At which share of Br replaced by Cl does InBr (Cmcm) attain a lattice parameter a of 4.579 Å (tolerance 0.010 Å)? This is addressed with r2SCAN calculations performed in the unnamed plane-wave code. Calculations are available only at the following settings: 0, 25, 50, 75 and 100 %.

Starting at 100 %, the calculation returns 4.298 Å.
An extreme setting was tried first. Its result was too low, which leaves only the settings on one side of it. Of these, 50 % is run next and gives 4.475 Å.
A straight line through the last two runs reaches the target at about 21 %. The nearest available setting, 25 %, gives 4.543 Å.
The change was in the right direction but insufficient. Continuing to 0 % gives 4.578 Å.
This lies within the tolerance, and the search ends.